To find, among 11 crystals that contain germanium, the one with a band gap of 1.691 eV, within 0.100 eV, I calculated the candidates one by one using HSE06 in VASP.

The table below lists the mean nearest-neighbour distance of each candidate, taken from earlier calculations.

| candidate | structure | mean nearest-neighbour distance (Å) |
|---|---|---|
| ZnBeGeSnP4 | Aem2 | 2.296 |
| NiSiGe | half-Heusler | 2.398 |
| BeGeP2 | I-42d | 2.205 |
| CdCu2GeS4 | I-42m | 2.298 |
| Zr2SiGeO8 | I-4m2 | 1.755 |
| GeC | wurtzite | 1.970 |
| Cs2Ge2O3 | R-3m | 2.252 |
| ZnBeGeSnP4 | Ama2 | 2.292 |
| ZnGeSbP | I2_12_12_1 | 2.451 |
| Ca3GeO | Pm-3m | 2.557 |
| Mg4SiGe | P4/mmm | 2.747 |

For crystals that contain germanium, earlier results show the mean nearest-neighbour distance and band gap mostly move in opposite directions: where the mean nearest-neighbour distance is larger, the band gap is mostly smaller. That guided the choice. To begin with I took ZnGeSbP, which gave 0.758 eV. That is too low, so next I took a crystal with a smaller mean nearest-neighbour distance: CdCu2GeS4, whose mean nearest-neighbour distance is 2.298 Å. It gave 1.718 eV. That makes this crystal the one being looked for, and the search stops here.